Finding the biaxial strain in the (010) plane that gives Mn3Se2S (C2/m) the right band gap

This search looks for the biaxial strain in the (010) plane that brings the band gap of Mn3Se2S (C2/m) to 0.458 eV, to within 0.009 eV, using PBE in FLEUR. The structures themselves were not optimized in this step but had already been relaxed with PBEsol. Because runs can only be performed at 0, +1.5, +3 and +4.5 %, the question comes down to choosing among these settings.

A first calculation at +3 % yields 0.362 eV. This result is below the target, and one run alone cannot show which way the setting should move, so the next run is made at +1.5 %, giving 0.433 eV. Since the last step was on course but too small, the next run is placed further along, at 0 %, and yields 0.457 eV. That falls inside the tolerance, which brings the search to a close.